Our question: at what biaxial strain in the (001) plane does the band gap of Mg3ZnO4 (C2/m) reach 3.233 eV, within 0.020 eV? We answer it with WC calculations in FLEUR. Keep in mind where the structures come from. They were relaxed earlier with PBEsol. The available settings are -3.6, -2.4, -1.2 and 0 %. No values in between can be computed here.

First try: -3.6 %. This gives 3.552 eV. We started at the extreme setting. The value was too high. So we can only move in one direction, and -2.4 % comes next. It gives 3.489 eV. The value improved but has not reached the target. We push on to -1.2 %. This gives 3.386 eV. Draw a straight line through the last two runs. It reaches the target at about +0.6 %. The nearest available setting is 0 %. It gives 3.222 eV. That meets the tolerance. No further runs are needed.